**Search among crystals that contain copper for a given formation energy**

The question here is which of 13 crystals that contain copper has a formation energy of -0.141 eV/atom, within 0.030 eV/atom. I calculated the formation energy for one candidate at a time with PBEsol in GPAW.

I list below the mean nearest-neighbour distance of the candidates, as known from earlier calculations.

```
candidate    structure  mean nearest-neighbour distance (Å)
AlCu2Ag           P4mm                               2.5438
NbCo3Cu3Os       P-4m2                               2.5528
NaMgCuTe2        P-4m2                               2.8072
Cu5AuBr6          P3m1                               2.4222
CuSn3       Cu3Au type                               3.1716
Ti2CuAg           P4mm                               2.6619
TiCoCu2           P4mm                               2.4525
CuAgAuSn         F-43m                               2.8114
Mg2CdCu        Heusler                               2.8371
GaInCu2Te4         I-4                               2.5896
ZnInCdCuS4         I-4                               2.3472
CuPtIr            P3m1                               2.6176
AlCuRu            Imma                               2.4657
```

For crystals that contain copper, earlier results indicate that the formation energy is mostly higher where the mean nearest-neighbour distance is larger. I chose the candidates accordingly.

I began with CuAgAuSn, which gave 0.010 eV/atom.

This is too high, so I turned to a crystal with a smaller mean nearest-neighbour distance: Ti2CuAg, whose mean nearest-neighbour distance is 2.6619 Å. It gave -0.104 eV/atom.

I estimated the required mean nearest-neighbour distance at about 2.6134 Å with a straight line through the last two points. CuPtIr, at 2.6176 Å, was the closest match left and gave 0.056 eV/atom.

The result for CuPtIr moved away from the target, against the rule of thumb, so the mean nearest-neighbour distance is not all that counts. To bring the value down, I chose Cu5AuBr6, whose mean nearest-neighbour distance is smaller at 2.4222 Å. Its result was -0.255 eV/atom.

A straight line through the last two results put the target at a mean nearest-neighbour distance of about 2.4938 Å. Of the remaining candidates, AlCuRu came nearest (2.4657 Å) and gave -0.093 eV/atom.

The value was too high. TiCoCu2 has a smaller mean nearest-neighbour distance (2.4525 Å) and gave -0.120 eV/atom.

With this result inside the tolerance, this crystal is the one sought, found after six runs.